# Finding the biaxial strain in its plane that gives WMoTe4 (single layer) a wanted mean nearest-neighbour distance

Using PW91 in SIESTA, the mean nearest-neighbour distance of WMoTe4 (single layer) is calculated at several values of the biaxial strain in its plane until it comes to 2.800 Å, within 0.001 Å. Only the following settings can be run: 0, +1, +2 and +4 %.

We start at 0 % and obtain 2.784 Å.

So far the result is too low. From physics we know that stretching a crystal usually moves its atoms apart. Following that, the next run is at +2 %, which gives 2.793 Å.

A straight line through the last two runs reaches the target at about +3.6 %. The nearest available setting is +4 %, which gives 2.799 Å.

This is within the tolerance, so the search stops here.

Below is the full list of runs, in the same order as they were made.

| strain (%) | mean nearest-neighbour distance (Å) |
|---|---|
| 0 | 2.784 |
| 2 | 2.793 |
| 4 | 2.799 |